Which of 11 crystals of space group Pmc2_1 has a formation energy of −3.08 eV/atom, within 0.10 eV/atom? The formation energy is calculated for one candidate at a time with PBE in VASP.

The mean nearest-neighbour distance of each candidate has been calculated before. The table that follows reports these results.

| candidate | mean nearest-neighbour distance (Å) |
|---|---|
| PdIrSi2 | 2.4285 |
| AlGaAsN | 2.0988 |
| AlGaSbN | 2.1522 |
| PtRuSiGe | 2.4454 |
| ScNbO4 | 2.0102 |
| CaF2 | 2.2842 |
| TiPtGe2 | 2.5733 |
| AlGaPN | 2.0669 |
| Ga2SbAs | 2.5433 |
| WGeO5 | 1.8054 |
| GaInSb2 | 2.7368 |

In earlier results for crystals of space group Pmc2_1, the mean nearest-neighbour distance and the formation energy mostly rise together, so a larger mean nearest-neighbour distance points to a higher formation energy. This rule informs the choice.

A first calculation for TiPtGe2 gives a formation energy of −0.45 eV/atom. The value lies above the target. A smaller mean nearest-neighbour distance is called for, and ScNbO4, at 2.0102 Å, gives −3.04 eV/atom. The result falls within the tolerance around the target. This crystal is therefore the one looked for, found after two runs.